The task is to find the biaxial strain in the (001) plane at which the volume per atom of Zn3CdO4 (Amm2) reaches 13.448 Å³, within 0.006 Å³. Calculations with PBE in VASP answer this. Calculations are available only at -1, -0.5, 0, +0.5 and +1 %.

The first run is at 0 %. It gives 13.484 Å³. A result that is too high calls for a change of setting. The change is chosen because stretching a crystal usually gives it more volume. -0.5 % is taken next. It yields 13.452 Å³. This value is close enough to the target. The search is complete.